Calculations with r2SCAN in VASP 6.6.1 were used to find the shear strain between [001] and [110] giving BaTiO3 (cubic perovskite) a mean nearest-neighbour distance of 2.164 Å, within 0.001 Å. The set of settings was fixed in advance at 0, +1.8, +3.6 and +5.4 %, so runs could be made at these values only.

The search began at +3.6 %, which gave 2.157 Å. Too low so far. One run alone could not show the direction, and a second was made at 0 %, with 2.164 Å. That met the target of 2.164 Å within the tolerance, so the search stopped.